Finding, among crystals of space group Imma, a crystal that meets a required bulk modulus

Among 11 crystals of space group Imma, we look for one whose bulk modulus comes to 33.19 GPa within 6.00 GPa, calculating the bulk modulus with PBE in the unnamed code for one candidate after another.

For each of the candidates, the formation energy has been determined in previous calculations. The values are as follows.

| candidate | formation energy (eV/atom) |
|---|---|
| ZrHfSi2S2 | -1.179 |
| ZrPtS4 | -0.856 |
| Cd2AgCCl | 0.269 |
| ScInN2 | -0.727 |
| SnSeS | -0.352 |
| YAlO3 | -3.274 |
| MgZnSnO4 | -1.807 |
| CrAlCdS4 | -0.850 |
| GaInCdO4 | -1.509 |
| ScZnGaO4 | -2.296 |
| ZnCdSiS4 | -0.501 |

Earlier results for crystals of space group Imma show that those with a higher formation energy mostly have a lower bulk modulus. This guides the choice among the candidates.

1. The search starts with GaInCdO4, and the result is 136.54 GPa.
2. The value is above the target, and the next candidate is therefore SnSeS, whose formation energy of -0.352 eV/atom is higher. Its result is 34.15 GPa.

This meets the target 33.19 GPa within the tolerance, and the search among the crystals concludes after two runs.